The aim here is to find the biaxial strain in the (001) plane at which the band gap of MgSiO3 (C2/m) reaches 4.533 eV, within 0.020 eV. Calculations with PBEsol in VASP provide the answer. Runs are available at -1, 0, +1 and +2 % and at no other settings.

At −1 %, the opening run comes out at 4.664 eV. The search began at the edge of the range, where the result turned out too high. That narrowed the options to settings on one side only, and the following run, with 0 %, gives 4.537 eV. That is within the tolerance, so the search ends there, after two runs.